At which share of In replaced by Al does the density of ScInN2 (Cm) reach 5.9 g/cm³, within 0.1 g/cm³? We answer this with PBEsol calculations in GPAW. The search is limited to the settings 0, 33.3, 66.7 and 100 %.

At 66.7 %, the first calculation yields 5.1 g/cm³.

The value lies below the target. A single run gives no direction, so we try 100 % next and obtain 4.2 g/cm³.

The last two runs, joined by a straight line, point to roughly 37 %. At 33.3 %, the nearest available setting, the result is 5.9 g/cm³.

That is within the tolerance, which ends the search after three runs.

The table below gives each run in turn, in the order in which it was made.

```
share replaced (%)  density (g/cm³)
66.7                            5.1
100                             4.2
33.3                            5.9
```